Identifying, among crystals that contain cadmium, a crystal with a specified formation energy

To find a crystal with a formation energy of −0.409 eV/atom, within 0.060 eV/atom, among 14 crystals that contain cadmium, the candidates are calculated successively with PBE in the unnamed plane-wave code.

Previous calculations supply the following values of the volume per atom for the candidates.

```
candidate	structure	volume per atom (Å³)
MgCd2WO6	I4/m	11.925
CdFe3O4	Fmmm	12.471
ZnCdCo2O4	Cm	13.135
Zn4CdSnO6	Cm	13.946
MgZn2Cd3O6	P3m1	14.490
Cd2SnO4	Pbam	13.212
CdHg2S3	Cmc2_1	26.605
MgZnCd2SO3	Pm	17.082
Be3CdHgSe5	Imm2	21.821
Mg5CdAs4	P-42m	24.427
BaCdAsF	P4/nmm	23.966
ZnCd3Se4	Pmm2	28.063
HgCdSe2	R3m	30.201
CdF2	fluorite	13.725
```

In earlier results for crystals that contain cadmium, the volume per atom and the formation energy mostly rise together, those with a larger volume per atom having a higher formation energy. This serves as a guide to the choice. The first calculation, for Be3CdHgSe5, gives a formation energy of −0.570 eV/atom. To raise the result, the search moves to a larger volume per atom, selecting Mg5CdAs4 (24.427 Å³). The value obtained is −0.378 eV/atom. This crystal is therefore the one sought, and the search ends.